Target: a work function of 3.26 eV, within 0.06 eV. Candidates: 9 films that contain cadmium. Each is calculated in turn with PBEsol in VASP 6.6.1.

Earlier calculations give the mean nearest-neighbour distance of each candidate:

```
candidate      crystal structure                     film  mean nearest-neighbour distance (Å)
Sc9InCd2(111)                  –   8 Å, Cd at the surface                               3.0867
MgInCd(010)                    –   9 Å, Cd at the surface                               3.0968
ZnCdPt2(110)              P4/mmm                    8.2 Å                               2.6442
MgZnCdO3(100)             P2_1/m                   11.0 Å                               2.0878
Cd3Ge2(111)                    –  13 Å, Ge at the surface                               2.9766
MgCd3S4(010)              P2_1/m                    5.7 Å                               2.6006
CaCd(110)              CsCl type                    8.0 Å                               3.2138
La2CdRh2(100)             P4/mbm                    3.8 Å                               2.6162
CdAg(110)              CsCl type                    7.0 Å                               2.8616
```

For films that contain cadmium, earlier results indicate that the work function is mostly smaller where the mean nearest-neighbour distance is larger. The search uses this to decide which candidate to try.

1. ZnCdPt2(110) is calculated first. It gives 4.65 eV.
2. Above the target. A larger mean nearest-neighbour distance is needed, so CaCd(110) comes next, with 3.2138 Å. Its result is 3.25 eV.

That matches 3.26 eV. Search done after two runs.